# Screening crystals that contain oxygen for a given volume per atom

Which of these 15 crystals that contain oxygen has a volume per atom of 12.52 Å³, within 0.50 Å³? We calculate the volume per atom with PBEsol in VASP, one candidate at a time. For every candidate we already know the mean atomic mass, as the following table shows.

| candidate | mean atomic mass (u) |
|---|---|
| La2Bi2S4OF (P-4m2) | 85.90 |
| In2O (antifluorite) | 81.88 |
| PbO2 (I4/mmm) | 79.73 |
| Si2N2O (Cmc2_1) | 20.04 |
| Al2O3 (Pnnm) | 20.39 |
| Mg3SiO (Pm-3m) | 23.40 |
| CsMgBiO3 (R3m) | 69.03 |
| Si3SnO8 (Cmmm) | 27.58 |
| SrMg3O4 (P4mm) | 28.07 |
| MgZn3O4 (Cmmm) | 35.56 |
| SmScO3 (Pnma) | 48.66 |
| AgO (P4_2/mmc) | 61.93 |
| TiO (Pm-3m) | 31.93 |
| BaSrO2 (R-3m) | 64.24 |
| ZnO (CsCl type) | 40.69 |

Earlier results for crystals that contain oxygen show that those with a higher mean atomic mass mostly have a larger volume per atom. We use this to guide the choice.

1. For La2Bi2S4OF, our first candidate, the calculation gives 21.35 Å³.
2. That is too high, so we turn to a crystal with a lower mean atomic mass: ZnO, with 40.69 u. It gives 9.28 Å³.
3. From the last two results, a straight line suggests a mean atomic mass of roughly 52.83 u. Among the candidates still open, SmScO3 is closest with 48.66 u. It gives 12.50 Å³.

That is within the tolerance, so this crystal is the one we wanted.